**Searching among crystals that contain manganese for a given maximum atomic spin moment**

Which of 12 crystals that contain manganese reaches a maximum atomic spin moment of 3.5 μB, within 0.1 μB? To answer this, the maximum atomic spin moment is calculated with LDA in CP2K 2026.2, one candidate after another. The calculations start from crystal structures that had already been relaxed with rev-vdW-DF2.

As a starting point, the table below collects the density of states near the Fermi level of each candidate, as obtained in earlier calculations.

| candidate | structure | DOS within 0.2 eV of the Fermi level (states/eV per atom) |
|---|---|---|
| MnPb2N2 | I4/mmm | 0.25 |
| MnZnO2 | P4mm | 0.23 |
| Mn2PbP2 | P6_3/mmc | 0.59 |
| TiMnSe3 | R3m | 0.62 |
| Mn2Sb2Te5 | P-3m1 | 0.16 |
| Mg2Mn2Te2SeS | P4mm | 0.17 |
| Mn2PI | P3m1 | 0.40 |
| Mn2SbP2 | P6_3/mmc | 0.57 |
| MnNiSe2 | R3m | 0.50 |
| VMnBr2N2 | P-6m2 | 0.47 |
| MnPSe3 | C2/m | 0.36 |
| MnInPCl | R3m | 0.61 |

Earlier results for crystals that contain manganese show that those with a higher density of states near the Fermi level mostly have a smaller maximum atomic spin moment, and this trend guides the choice of candidates. The first candidate is Mn2SbP2, and its maximum atomic spin moment is calculated to be 2.5 μB. Because the value is below the target, Mn2PI is tried next, since its density of states near the Fermi level of 0.40 states/eV per atom is lower. It returns 4.0 μB. A linear estimate from the two latest results gives a density of states near the Fermi level of about 0.46 states/eV per atom for the target, and VMnBr2N2, which at 0.47 states/eV per atom comes nearest among the remaining crystals, gives 4.6 μB. This result for VMnBr2N2 departs from the expected trend and moves away from the target, a sign that other factors besides the density of states near the Fermi level play a part. The search is therefore continued. With the value too high, the next choice is MnNiSe2, which has a higher density of states near the Fermi level of 0.50 states/eV per atom and gives 3.6 μB. With this result, the crystal in question is identified as the one that was sought, after four runs in total.